We searched 16 crystals of space group C2/c for a minimum direct gap of 0.9 eV (tolerance 0.1 eV), calculating one candidate after another with PBEsol in VASP. The mean nearest-neighbour distance of each candidate is already known from earlier calculations:

| candidate | mean nearest-neighbour distance (Å) |
|---|---|
| AlIn2N3 | 2.140 |
| Pb2TeS5 | 2.513 |
| FeP4 | 2.187 |
| Sn2TeO5 | 2.014 |
| MgTi2ZnO6 | 1.854 |
| CO2 | 1.373 |
| CdSi2SnO6 | 1.756 |
| InAuS3 | 2.397 |
| Hf2N2O | 2.075 |
| SrC2 | 1.751 |
| LiVO3 | 1.743 |
| NaSi | 2.657 |
| LuTaO4 | 1.960 |
| ZnSe2O5 | 1.762 |
| AlAuO3 | 1.937 |
| LaScO3 | 2.134 |

Going by earlier results for crystals of space group C2/c, candidates with a larger mean nearest-neighbour distance should mostly have a smaller minimum direct gap, so the choice is made on that basis.

For CO2, the first candidate, the minimum direct gap is 7.1 eV. Too high. A larger mean nearest-neighbour distance should help, so Pb2TeS5 (2.513 Å) comes next, giving 0.8 eV. This meets the target of 0.9 eV, so it is the crystal in question.